Here is the search for a volume per atom of 11.676 Å³, within 0.300 Å³, among 13 crystals of three elements. The volume per atom was calculated for one candidate at a time, with PBE in Quantum ESPRESSO 7.5.

The mean atomic mass of every candidate is already known and is listed below.

| candidate | structure | mean atomic mass (u) |
|---|---|---|
| AlIn5N6 | Cm | 57.09 |
| NiAgF4 | Cmmm | 40.43 |
| ScTaGe4 | F222 | 86.07 |
| Mg2ZrO4 | spinel | 29.12 |
| Ni2HgPb | P-6m2 | 131.29 |
| GaNi2Bi | Pmn2_1 | 99.02 |
| ZrTiO4 | C2/m | 33.85 |
| Li2Se3C | P6_3/mcm | 43.80 |
| BiNO4 | I4_1/amd | 47.83 |
| Li2TlAg | Heusler | 81.53 |
| Al2NiAg | R3m | 55.13 |
| MnFe3Ni4 | I4/mmm | 57.16 |
| GaBC | P-6m2 | 30.85 |

I chose candidates with one trend in mind: in earlier results for crystals of three elements, those with a higher mean atomic mass tend to have a larger volume per atom.

1. The first candidate was Al2NiAg, with a volume per atom of 15.086 Å³.
2. With the result too high, I turned to Mg2ZrO4, which has a lower mean atomic mass (29.12 u), and obtained 11.774 Å³.

With 11.774 Å³, Mg2ZrO4 is within range of 11.676 Å³, which ended the search after two runs.